## Finding the share of Sn replaced by C that gives Si2Sn (Cm) the wanted mean nearest-neighbour distance

We want the share of Sn replaced by C at which Si2Sn (Cm) has a mean nearest-neighbour distance of 2.104 Å, to within 0.040 Å. To find it we run PET-OMAD-S in UPET 0.3.1 at several settings. Calculations can be done at 0, 25, 50, 75 and 100 %, and at no other setting.

Our first setting is 100 %. It gives 1.856 Å. With the first run at an end of the range and its value too low, there is just one side left to search. Next in line is 50 %, giving 2.030 Å. A linear estimate from the last two runs points to about 29 %. We run at the closest available setting, 25 %, and get 2.225 Å. We stop here with no setting that works. The results for 25 % and 50 % lie on either side of 2.104 Å, and these two settings are next to each other, so there is nothing in between to try. Neither is within the tolerance. The closest is 50 %, giving 2.030 Å, and a straight line between the two results crosses the target at about 41 %.